The task is to find the strain along [100] under uniaxial stress giving Si2Ge (C2/m) a maximum zone-centre phonon frequency without LO shift of 490 cm⁻¹, to within 1 cm⁻¹. Runs are done with PBEsol in VASP. At present, runs can be done only at 0, +1.2, +2.4 and +3.6 %.

Run 1 at 0 % gives 498 cm⁻¹. Since the first run, at an extreme setting, came out too high, settings on only one side are left. Next: +2.4 %, giving 482 cm⁻¹. The last two runs, joined by a straight line, point to about +1.2 %. The nearest setting available is +1.2 %, which gives 490 cm⁻¹. That lies within tolerance of the target of 490 cm⁻¹. The search ends after three runs.

Runs to date, in order of execution:

| strain (%) | max. phonon at Γ, no LO shift (cm⁻¹) |
|---|---|
| 0 | 498 |
| 2.4 | 482 |
| 1.2 | 490 |